We look for the biaxial strain in its plane at which PdSeO3 (single layer) has an ionisation energy of 5.730 eV, within 0.020 eV. All runs use r2SCAN in VASP 6.6.1. The crystal structures were relaxed beforehand with PBEsol. Calculations can be run at -1.5, 0, +1.5 and +3 % and at no other settings.

The first run, at 0 %, gives 5.551 eV. The value is too low, but a single run cannot tell which way to move. At +1.5 % we get 5.652 eV. A straight line through the last two results meets the target at about +2.7 %, so we run at the nearest available setting, +3 %, and get 5.740 eV. The target, 5.730 eV, is met within tolerance. Search complete.

Runs to date, in order of execution:

| strain (%) | ionisation energy (eV) |
|---|---|
| 0 | 5.551 |
| 1.5 | 5.652 |
| 3 | 5.740 |